# Finding the pressure that gives ZnSe (zinc blende) a chosen mean nearest-neighbour distance

This section searches for the pressure that gives ZnSe (zinc blende) a mean nearest-neighbour distance of 2.433 Å, within 0.002 Å, using PET-OMAD-S in UPET. Runs are limited to 0, 1, 2 and 3 GPa, and no other setting can be chosen.

A first run at 3 GPa yields 2.405 Å.

So far the result is too low, and pressure usually brings the atoms closer together. The search therefore moves to 2 GPa, on the side that corrects this, and obtains 2.416 Å.

From a straight line through the last two points, the target should lie near 0.5 GPa. The nearest setting we can use is 0 GPa, and it gives 2.440 Å.

The linear estimate from the last two runs is about 0.6 GPa, so the next run is at 1 GPa, the nearest available setting. It gives 2.428 Å.

At this point the search has run out of settings to try. The results for 0 GPa and 1 GPa, which sit next to each other, lie on either side of 2.433 Å, but both fall outside the tolerance. We report 1 GPa as the closest, with 2.428 Å, and note that linear interpolation would place the target near 0.6 GPa.